The aim is to identify which of 10 crystals with the bcc structure has a shear modulus of 118.1 GPa, to within 5.0 GPa. The shear modulus is calculated with PET-OMat-S in UPET, one candidate at a time. Previous calculations have established the mean nearest-neighbour distance of each candidate. The table below presents these values.

| candidate | mean nearest-neighbour distance (Å) |
|---|---|
| W | 2.76 |
| Li | 2.97 |
| Sr | 4.12 |
| Na | 3.63 |
| K | 4.56 |
| Ta | 2.87 |
| V | 2.59 |
| Cr | 2.47 |
| Sb | 3.28 |
| Tl | 3.44 |

For crystals with the bcc structure, previous results suggest that the mean nearest-neighbour distance and the shear modulus tend to move in opposite directions: those with a larger mean nearest-neighbour distance mostly have a lower shear modulus. This serves as a guide in the present search.

1. The calculation for Na, taken first, gives 2.6 GPa.
2. To raise the result, a candidate with a smaller mean nearest-neighbour distance is selected, namely Cr (2.47 Å). It yields 117.9 GPa.

For Cr, the result of 117.9 GPa meets the target of 118.1 GPa, so the search concludes after two runs.